Using FLEUR MaX-R8.1 at the PBE level, we calculate the band gap of 14 crystals of space group P-43m that contain selenium one at a time until a value of 1.97 eV, within 0.10 eV, is found. The crystal structures had previously been relaxed with PBEsol.

For each candidate, the mean atomic mass is available in advance and is shown below.

| candidate | mean atomic mass (u) |
|---|---|
| Hg4SeS3 | 122.2 |
| Be4SeS3 | 26.4 |
| Cd4Se3S | 89.8 |
| Zn4SeS3 | 54.6 |
| TaCu3Se4 | 85.9 |
| Mg4TeSe3 | 57.7 |
| Cd3HgSe4 | 106.7 |
| Mg4Se3S | 45.8 |
| Hg4Te3Se | 158.0 |
| Be4Te3Se | 62.2 |
| Hg4TeSe3 | 145.9 |
| HfTlCu3Se4 | 98.8 |
| Zn3CdSe4 | 78.1 |
| RbHfCu3Se4 | 85.6 |

In the case of crystals of space group P-43m that contain selenium, earlier work shows that a higher mean atomic mass is largely associated with a smaller band gap, and the search is steered accordingly.

The search starts with Hg4SeS3, yielding 0.00 eV.

With the value too low, a lower mean atomic mass is sought, and Mg4Se3S (45.8 u) is selected. It returns 2.76 eV.

The last two results, joined by a straight line, point to a mean atomic mass of about 67.7 u. Among the candidates left, Be4Te3Se is nearest, with 62.2 u, and gives 1.94 eV.

This crystal therefore meets the criterion of 1.97 eV, and the search concludes after three runs.